For GaN (rock salt), we want a minimum direct gap of 3.45 eV (within 0.02 eV) and ask which biaxial strain in the (001) plane gives it. Calculations with TASK in GPAW 26.7.0 were used to find out. The structures we used were relaxed beforehand with a different method, PBE. Only the settings -4.5, -3, -1.5 and 0 % were possible for the runs.

The run at 0 % comes out at 3.32 eV. The value from the first run, at the extreme setting, was too low. With only one direction left to go, we moved on to −1.5 %. This run gave 3.35 eV.

The last step went the right way but not far enough, so we went on to −3 %. It gives 3.41 eV. The linear estimate from the last two runs is about −4.0 %. We used −4.5 %, the nearest available setting, which gives 3.51 eV. So the search ends without a match. The results for the neighbouring settings −4.5 % and −3 % bracket 3.45 eV, but both are outside the tolerance. We report −3 %, which is closest with 3.41 eV. A straight-line estimate between the two gives about −3.6 %.